**Screening cadmium-doped crystals that contain selenium by their gap between filled and empty levels**

Here 13 cadmium-doped crystals that contain selenium are checked one at a time for a gap between filled and empty levels of 1.341 eV, to within 0.100 eV, using PBEsol in VASP.

Here is the distance to the site's neighbours of each candidate, from earlier calculations.

```
candidate    crystal structure                             defect  mean distance to neighbours (Å)
TlBiSeS                    R3m         Cd-doped, cell of 28 atoms                             2.87
MgZn2Se3                  P3m1         Cd-doped, cell of 24 atoms                             2.62
Pb2TeSe                   R-3m         Cd-doped, cell of 28 atoms                             2.98
Mg3TeSeS                  P3m1         Cd-doped, cell of 24 atoms                             2.62
Zn6SeS5                   P3m1         Cd-doped, cell of 36 atoms                             2.52
Zn2TeSe                   P3m1         Cd-doped, cell of 36 atoms                             2.69
Ag3AsSe4                 I-42m         Cd-doped, cell of 32 atoms                             2.64
Zn2SeS                     R3m         Cd-doped, cell of 28 atoms                             2.55
ScSb3Te2Se4                  –  Cd-doped, sheet, cell of 20 atoms                             2.94
Mg2SeS                     R3m         Cd-doped, cell of 28 atoms                             2.57
ZnIn2Se4                   I-4         Cd-doped, cell of 35 atoms                             2.63
MgZnSe2                   P3m1         Cd-doped, cell of 36 atoms                             2.64
CaSeO4                  I4_1/a         Cd-doped, cell of 24 atoms                             2.44
```

We can use a trend seen before in cadmium-doped crystals that contain selenium: a larger distance to the site's neighbours mostly comes with a smaller gap between filled and empty levels. It points to the next candidate.

The search opens with Cd-doped TlBiSeS, whose gap between filled and empty levels is 0.000 eV.

Since the result is too low, we turn to Cd-doped ZnIn2Se4, which has a smaller distance to the site's neighbours (2.63 Å). It gives 0.000 eV.

That is too low, so next is a crystal with a smaller distance to the site's neighbours. This is Cd-doped CaSeO4, at 2.44 Å, and it gives 2.670 eV.

By a linear estimate, the target needs a distance to the site's neighbours of about 2.53 Å. Among the remaining crystals, Cd-doped Zn6SeS5 is closest at 2.52 Å. Its result is 1.532 eV.

The linear estimate is a distance to the site's neighbours of about 2.53 Å. Cd-doped Zn2SeS, whose distance to the site's neighbours is 2.55 Å, comes nearest and gives 1.382 eV.

This is the crystal we were looking for, so the search stops here.